# The biaxial strain in the (001) plane that gives YAlGa2N4 (Pm) a chosen density

At which biaxial strain in the (001) plane does YAlGa2N4 (Pm) have a density of 5.059 g/cm³, to within 0.009 g/cm³? We address this with PBEsol calculations in VASP. Runs were possible only at the settings -1.6, -0.8, 0, +0.8 and +1.6 %.

Run one is at -1.6 %, with a result of 5.239 g/cm³. The value obtained so far is too high. Since stretching a crystal usually lowers its density, the search moves to -0.8 %. This run gives 5.191 g/cm³. By a linear estimate, the target lies at roughly +1.40 %. The run is made at +1.6 %, the nearest available setting. It returns 5.053 g/cm³. The result falls within the tolerance. In total, the search took three runs.